The objective was a volume per atom of 16.5 Å³, within 0.7 Å³, from one of 15 crystals of three elements. Candidates were calculated one after another in CP2K 2026.2 with PBEsol.

Known values of the mean atomic mass for the candidates are tabulated below.

```
candidate     structure  mean atomic mass (u)
La2BiSb          P4/mmm                 152.1
IrSiGe         P6_3/mmc                  97.6
YPtSb      half-Heusler                 135.2
Ni4SiGe           P-6m2                  55.9
SrPdO2           P4/mmm                  56.5
KCoO2              R-3m                  32.5
LiCdPd2         Heusler                  83.0
Ti3SnSe8            P-4                  74.5
TiSi4C5             R3m                  22.0
Si3SnO8              P3                  27.6
Si3SnO8            Cmmm                  27.6
TiTaMo2            P4mm                 105.2
PtSnO2             R-3m                  86.4
CdGeAs2           I-42d                  83.7
Pd3PtSi8          Pm-3m                  61.6
```

Among crystals of three elements, earlier data showed mean atomic mass and volume per atom mostly rising together: a higher mean atomic mass usually meant a larger volume per atom. Candidates were picked accordingly.

The initial candidate, IrSiGe, yielded a volume per atom of 15.0 Å³. The value was below the target. YPtSb followed, with a higher mean atomic mass of 135.2 u, and yielded 23.6 Å³. A straight-line estimate through the two latest results pointed to a mean atomic mass near 104.2 u. Among the candidates left, TiTaMo2 (105.2 u) was closest. Its result was 16.1 Å³. The result met the target of 16.5 Å³ within the tolerance, so this was the crystal being sought.